## Finding a crystal with a given volume per atom among crystals that contain arsenic

This search looks through 8 crystals that contain arsenic for a volume per atom of 24.3 Å³, within 0.3 Å³. I ran PBE calculations in the unnamed code for one candidate after another. Known mean atomic mass of the candidates:

| candidate | structure | mean atomic mass (u) |
|---|---|---|
| InAs2 | R-3m | 88.2 |
| Si6As | P6mm | 34.8 |
| NbAs | R-3m | 83.9 |
| AlInAsP3 | P4mm | 51.6 |
| InB2As3 | P6/mmm | 60.2 |
| Sn2As3 | P-3m1 | 92.4 |
| In2SbAs | Pmm2 | 106.6 |
| In4B2As | I4/mmm | 79.4 |

Among crystals that contain arsenic, earlier results indicate that a higher mean atomic mass usually comes with a larger volume per atom. This tells me which candidate to try.

I started with Si6As and obtained 17.6 Å³. Since the value falls short of the target, I took In4B2As, whose mean atomic mass is higher at 79.4 u. The result was 24.3 Å³. This is the crystal the search was meant to find, and no further candidates need checking.